In this exercise, the effective electron mass of 10 crystals of space group R3m is calculated candidate by candidate with PBEsol in Quantum ESPRESSO 7.5, until one is found at 0.26 mₑ within 0.01 mₑ.

The table below lists the minimum direct gap of the candidates, as obtained in earlier calculations.

```
candidate    minimum direct gap (eV)
Al4InAs3P2                     1.101
NaAgIBr                        1.907
WSiSn2O8                       2.066
LiAlS2                         1.555
GeC                            3.216
Mg4CdS5                        2.244
Mg2Cd2HgTe5                    0.460
MgHgS2                         0.657
Ga5As4P                        0.617
ZrGeC2                         1.109
```

Since earlier results for crystals of space group R3m show that a larger minimum direct gap mostly accompanies a larger effective electron mass, we let the minimum direct gap guide the choice.

Starting with Mg2Cd2HgTe5, we obtain 0.06 mₑ.

The result falls short of the target. We therefore turn to LiAlS2, whose minimum direct gap is larger at 1.555 eV, and obtain 0.26 mₑ.

This crystal is therefore the one sought, and the search ends here.